Target: a formation energy of −1.83 eV/atom ± 0.02 eV/atom for MgZn2O3 (Cm). The setting varied is share of Zn replaced by Cd, and each run is an r2SCAN calculation in VASP 6.6.1. The available settings are limited to 0, 25, 50, 75 and 100 %.

The search begins at 50 %, which yields −1.91 eV/atom.

This is too low, and a single run does not show which direction to take, so a second run is made at 25 %. It gives −1.98 eV/atom.

A straight line through the last two runs reaches the target at about 79 %. The nearest available setting is 75 %, which gives −1.82 eV/atom.

The result falls within the tolerance, which completes the search.